**Screening crystals of four elements for a target minimum direct gap**

Sought among 11 crystals of four elements: a minimum direct gap of 0.326 eV, within 0.050 eV. Candidates are calculated one at a time with rVV10 in VASP 6.6.1. Prior structure relaxation: PBE+D3(BJ).

Already known mean atomic mass per candidate:

```
candidate,structure,mean atomic mass (u)
Bi5AsTe3Se3,P3m1,145
AlCuI3Br,Cm,92
MgZnH4O4,C2/m,16
W2MoSe2S4,Cm,83
Mo4Te2Se3S3,P3m1,81
Ag4I2BrCl,I4mm,100
GaInSeS,P6_3mc,74
WMoSe2S2,Cm,84
WMo2SeS5,P3m1,68
WMo3Se7S,P3m1,88
BiSb3Te3S3,R3m,105
```

Previous results for crystals of four elements mostly pair a higher mean atomic mass with a smaller minimum direct gap, and candidates are chosen accordingly.

For WMo2SeS5, the first candidate, minimum direct gap is 1.486 eV. The result is too high, which points to a higher mean atomic mass. The next candidate is therefore BiSb3Te3S3, with a mean atomic mass of 105 u, and it gives 0.343 eV. This crystal is the one looked for, and the search ends here.